# Adjustment of strain along [110] under uniaxial stress to set the mean nearest-neighbour distance of MnGaCo2 (Heusler)

The strain along [110] under uniaxial stress is sought at which MnGaCo2 (Heusler) has a mean nearest-neighbour distance of 2.425 Å, with a tolerance of 0.001 Å. Calculations with PBEsol in the unnamed code decide the question. Only the settings 0, +1.5, +3 and +4.5 % can be computed.

A first calculation at 0 % returns 2.439 Å. With +3 %, the next run gives 2.430 Å. This setting was chosen because the first run, made at the outermost available setting, gave a value above the target, which leaves settings on one side only. A straight line through the two most recent runs puts the target at roughly +4.7 %. The next run uses +4.5 %, the closest possible setting, and yields 2.425 Å. The result lies within the tolerance, so the search ends here.